The search is for one of 9 crystals that contain gallium with a density of 5.31 g/cm³, give or take 0.10 g/cm³. Each candidate is calculated in turn with r2SCAN+D3(BJ) in VASP 6.6.1.

What we already know is the mean atomic mass of each crystal:

| candidate | mean atomic mass (u) |
|---|---|
| GaN (zinc blende) | 42 |
| GaB5AsN5 (P1) | 22 |
| GaAuO2 (P4/mmm) | 75 |
| Al2GaB3N6 (P-6m2) | 20 |
| GaBN2 (Pmm2) | 27 |
| Ga4TeSe3 (P3m1) | 80 |
| GaIn3S4 (Cm) | 68 |
| GaInS2 (P-6m2) | 62 |
| Al3GaSb2P2 (P-4m2) | 57 |

Among crystals that contain gallium, a higher mean atomic mass has mostly gone together with a higher density in earlier results. That helps decide which candidate to try.

The search begins with Al3GaSb2P2, giving 3.92 g/cm³. Since the value falls short, we look for a higher mean atomic mass and choose GaAuO2, with 75 u. Its result is 9.49 g/cm³. On a straight line through the last two results, the target falls at a mean atomic mass of about 61 u. So we try GaInS2, the closest one left at 62 u, and get 4.32 g/cm³. The linear estimate from the last two results is a mean atomic mass of about 64 u. That makes GaIn3S4, with 68 u, the nearest remaining match, and it gives 4.48 g/cm³. So the search closes without a find. To reach the target of 5.31 g/cm³, the guiding rule and the numbers gathered so far call for a mean atomic mass between 68 u and 75 u. None of the candidates left to try sits there, and the nearest value we saw was 4.48 g/cm³, for GaIn3S4.